This search goes through 11 films that contain tellurium until one reaches an ionisation energy of 5.769 eV within 0.030 eV. Calculations use LDA in GPAW, one candidate at a time. Before these calculations, all structures had been relaxed with PBE.

For each candidate, the band gap is already known from previous calculations:

| candidate | crystal structure | film | band gap (eV) |
|---|---|---|---|
| Sr3Cd3Ge3Te8Se4(100) | – | 13 Å, Se at the surface | 0.67 |
| Pb2TeSe(11-20) | R-3m | 4.5 Å | 1.31 |
| ZnTe(11-20) | wurtzite | 8.7 Å | 1.91 |
| AgInTe2(11-20) | R3m | 4.7 Å | 1.42 |
| Pb5TeS4(110) | C2/m | 8.2 Å | 1.03 |
| ZnCd2Te3(11-20) | P3m1 | 4.6 Å | 2.12 |
| Cd2HgTe3(100) | I-4m2 | 7.1 Å | 1.08 |
| CdPbTe2(100) | Pmn2_1 | 4.6 Å | 0.96 |
| Zn3TeSeS(010) | Cm | 6.1 Å | 1.91 |
| MgCd2Te2Se(11-20) | P3m1 | 9.1 Å | 1.54 |
| CdTe(10-10) | wurtzite | 4.0 Å | 1.58 |

For films that contain tellurium, earlier results link a larger band gap to a higher ionisation energy in most cases. This trend guides which candidate is tried next.

Starting with Sr3Cd3Ge3Te8Se4(100), we obtain an ionisation energy of 5.597 eV. The value falls short. CdPbTe2(100), with a larger band gap of 0.96 eV, is tried next and gives 5.245 eV. CdPbTe2(100) goes against the rule of thumb: its result is further from the target, so other factors besides the band gap matter. Since the value is too low, we choose MgCd2Te2Se(11-20), whose band gap is larger at 1.54 eV. The result is 5.761 eV. This crystal matches the target of 5.769 eV, and the search ends after three runs.